This search covers 12 crystals that contain cadmium. It looks for a band gap of 1.15 eV, within 0.10 eV. Each run is an HSE06 calculation in VASP 6.6.1 for a single candidate. Structures were not relaxed in this step. They had been relaxed beforehand with r2SCAN. The following table gives each candidate with its mean atomic mass, known beforehand.

| candidate | mean atomic mass (u) |
|---|---|
| CdWSe4 (Pnc2) | 102 |
| Mg2CdSe2S (Imm2) | 59 |
| CdS (wurtzite) | 72 |
| CdCu2SnTe4 (P1) | 109 |
| CdSiSbN (P3m1) | 69 |
| ZnCd3S4 (P3m1) | 66 |
| RbCdF3 (cubic perovskite) | 51 |
| CdCu2SnTe4 (Ama2) | 109 |
| Y2CdP2Br2 (R3m) | 73 |
| In2CdGeP4 (I-42m) | 67 |
| CdHg2Se2S (Imm2) | 117 |
| GaInCdO4 (Imma) | 52 |

Earlier results cover crystals that contain cadmium. Within this group, the band gap is mostly smaller when the mean atomic mass is higher. This trend guides the next choice.

Mg2CdSe2S is calculated first. It gives 3.08 eV. The value lies above the target. So the next candidate should have a higher mean atomic mass. CdWSe4 is chosen, at 102 u. Its result is 0.00 eV. Too low. The next pick is Y2CdP2Br2, whose mean atomic mass is lower, at 73 u. It gives 1.19 eV. This is the crystal looked for. The search concludes.